The question is which biaxial strain in the (001) plane gives Si2GeC (P-4m2) a volume per atom of 15.654 Å³, to within 0.040 Å³, and it is answered by PBE calculations in VASP. Here the available settings are -2, -1, 0, +1 and +2 %, and results exist for no others.

We begin at 0 % and obtain 15.287 Å³.

As the value we have is too low, we use the fact that stretching a crystal usually gives it more volume to decide where to go next. This points to +2 %, for which the calculation gives 15.639 Å³. This is within the tolerance, so the search ends here after two runs.